At which biaxial strain in its plane does the mean nearest-neighbour distance of Sb4Te3Se3 (single layer) reach 2.864 Å, within 0.004 Å? Calculations with r2SCAN in VASP answer this. Calculations are available only at the following settings: 0, +1.5, +3 and +4.5 %.

We start at 0 % and obtain 2.887 Å. Since the first run already sat at one end of the range of settings and its value was too high, the remaining candidates all lie on one side of it. Of these, +1.5 % comes next, and it gives 2.864 Å. This lies close enough to the target, and we stop here.